The aim is to find the strain along [010] under uniaxial stress at which Cd4TeSe2S (Pmm2) has a transverse strain of −0.33 %, within 0.07 %. The runs were made with PBEsol in VASP 6.6.1. Runs are possible at -2, -1, +1 and +2 %, and not at any setting in between.

A first run is made at −1 %. It gives 0.36 %.

It is known that a crystal that is stretched in one direction usually shrinks across it. As the value obtained so far is too high, the search moves to +2 %, and the result there is −0.74 %.

Following a straight line through the last two runs, the target lies near +0.9 %. The next run uses +1 %, the nearest setting, and gives −0.37 %.

The target, −0.33 %, is reached within the tolerance, so the search ends.